Using PBEsol+DMFT in w2dynamics, we go through 15 crystals of three elements one by one, looking for a maximum instantaneous d-shell moment of 1.976 μB within 0.100 μB. All calculations start from structures relaxed with r2SCAN. The DMFT results are for the paramagnetic state at 600 K.

Earlier calculations give the maximum lasting d-shell moment of each candidate, listed below.

| candidate | max. lasting moment of a d shell (μB) |
|---|---|
| BaFeO3 (cubic perovskite) | 3.808 |
| Co2NiPt12 (I4/m) | 1.679 |
| TiAlCo2 (P4/mmm) | 0.298 |
| Li2GaRh (F-43m) | 0.010 |
| TiTa3C4 (Pm-3m) | 0.054 |
| TaNbW2 (Heusler) | 0.000 |
| VWB4 (Pmma) | 0.220 |
| VWO4 (Pmn2_1) | 1.862 |
| NbGaO2 (R-3m) | 0.091 |
| MnBe3Se4 (P-43m) | 4.776 |
| TiCu4Pt (F-43m) | 0.124 |
| W2Mo3N5 (P-6m2) | 0.133 |
| Ti5V3O16 (P1) | 0.980 |
| TaNbW2 (Pmmm) | 0.088 |
| LaFeO3 (R-3c) | 4.638 |

To pick the next candidate, it helps that in earlier results for crystals of three elements, those with a larger maximum lasting d-shell moment mostly had a larger maximum instantaneous d-shell moment. We start with VWO4, which gives a maximum instantaneous d-shell moment of 2.181 μB. Being too high, this points towards a smaller maximum lasting d-shell moment. The candidate Co2NiPt12, with a maximum lasting d-shell moment of 1.679 μB, gives 1.932 μB. That matches the target of 1.976 μB, and the search ends after two runs.